Exercise: at which strain along [010] under uniaxial stress does the mean nearest-neighbour distance of TaAlO4 (C2/m) reach 1.8610 Å, within 0.0007 Å? We answer this with calculations using PET-MAD-S 1.6 in UPET. A calculation is possible at -2.25, -1.5, -0.75 and 0 %, but at no other setting.

We start at 0 %. The result is 1.8626 Å. The value so far is too high. We know that stretching a crystal usually moves its atoms apart. So the next setting is −1.5 %, on the side this points to. It gives 1.8557 Å. Now the target is bracketed by −1.5 % and 0 %. A run at −0.75 % gives 1.8592 Å. The search ends without a match. The results for −0.75 % and 0 % lie on either side of 1.8610 Å. Both miss the tolerance. We report 0 %, which comes closest with 1.8626 Å. Drawing a straight line between the two results gives about −0.35 % for the target.